The question was which of 16 crystals of space group P-43m had a Debye temperature of 733.8 K, within 20.0 K. The Debye temperature was calculated for one candidate at a time with MACE-MPA-0 in MACE 0.3.16. Earlier calculations had provided the mean nearest-neighbour distance for every candidate. These values are given in the following table.

<table>
<tr><th>candidate</th><th>mean nearest-neighbour distance (Å)</th></tr>
<tr><td>Ag4SO</td><td>2.1482</td></tr>
<tr><td>Rb4VS4</td><td>2.7247</td></tr>
<tr><td>GdY3Ni4Sb4</td><td>2.7624</td></tr>
<tr><td>Ga4AsP3</td><td>2.4018</td></tr>
<tr><td>Ge5Sn3</td><td>2.5612</td></tr>
<tr><td>GaB3P4</td><td>2.0376</td></tr>
<tr><td>Ti5V3Cr16</td><td>2.5409</td></tr>
<tr><td>Cd4Te3Se</td><td>2.7801</td></tr>
<tr><td>SnC7</td><td>1.6831</td></tr>
<tr><td>V4Ni4Si3Pb</td><td>2.3911</td></tr>
<tr><td>Ga3InP4</td><td>2.4256</td></tr>
<tr><td>Si7C</td><td>2.1245</td></tr>
<tr><td>Zr4H7O</td><td>2.1058</td></tr>
<tr><td>In4As3P</td><td>2.6312</td></tr>
<tr><td>InB3N4</td><td>1.7164</td></tr>
<tr><td>GaB3Sb4</td><td>2.3590</td></tr>
</table>

For crystals of space group P-43m, a larger mean nearest-neighbour distance had mostly coincided with a lower Debye temperature in earlier results, so candidates were selected with this in mind.

The first candidate was Ag4SO, whose Debye temperature came out as 112.9 K.

Since the result was too low, the next candidate was chosen with a smaller mean nearest-neighbour distance. This was SnC7 (1.6831 Å), which gave 792.2 K.

A straight line through the last two results placed the target at a mean nearest-neighbour distance of about 1.7231 Å. Of the remaining candidates, InB3N4 came nearest, with 1.7164 Å, and gave 724.1 K.

It was thus the crystal the search had aimed at, and no further candidates were examined.